Searching films that contain lithium for a chosen electron affinity

We look for the crystal among 13 films that contain lithium whose electron affinity is 1.65 eV, within 0.20 eV, and calculate the electron affinity of one candidate at a time with PBEsol in CP2K. A prior relaxation with r2SCAN supplies the crystal structures for these calculations.

Earlier calculations give the band gap of each candidate, as the table below lists.

```json
[
  {"candidate": "Li5AlO4(010)", "crystal structure": "Pmmn", "film": "6.4 Å", "band gap (eV)": 3.16},
  {"candidate": "LiSbO3(11-20)", "crystal structure": "R-3", "film": "10.4 Å", "band gap (eV)": 2.15},
  {"candidate": "LiNbO3(11-20)", "crystal structure": "R3c", "film": "5.1 Å", "band gap (eV)": 3.60},
  {"candidate": "Li2CN2(100)", "crystal structure": "I4/mmm", "film": "7.3 Å", "band gap (eV)": 3.72},
  {"candidate": "LiGaPb2O6(10-10)", "crystal structure": "P-31m", "film": "14.0 Å", "band gap (eV)": 0.15},
  {"candidate": "LiBC(11-20)", "crystal structure": "P6_3/mmc", "film": "6.9 Å", "band gap (eV)": 1.03},
  {"candidate": "Li2SiO3(110)", "crystal structure": "Cmc2_1", "film": "4.7 Å", "band gap (eV)": 3.86},
  {"candidate": "LiBO2(010)", "crystal structure": "P2_1/c", "film": "10.9 Å", "band gap (eV)": 5.33},
  {"candidate": "Ba2Li2CS(11-20)", "crystal structure": "P-6m2", "film": "6.2 Å", "band gap (eV)": 0.28},
  {"candidate": "Li4PH(001)", "crystal structure": "I4_1/a", "film": "6.0 Å", "band gap (eV)": 1.54},
  {"candidate": "Li5NCl2(11-20)", "crystal structure": "R-3m", "film": "9.0 Å", "band gap (eV)": 1.71},
  {"candidate": "LiHC2O2(010)", "crystal structure": "P-1", "film": "4.7 Å", "band gap (eV)": 2.82},
  {"candidate": "Li2MgZrO4(100)", "crystal structure": "I-4m2", "film": "10.5 Å", "band gap (eV)": 3.06}
]
```

Earlier results indicate that, within films that contain lithium, the electron affinity is mostly smaller where the band gap is larger. This trend guides the selection.

1. First in line is LiHC2O2(010), with a calculated electron affinity of 3.37 eV.
2. Too high, so we pick a crystal with a larger band gap. The choice is Li2SiO3(110), at 3.86 eV, which gives 1.75 eV.

The search therefore ends with this crystal, after two runs.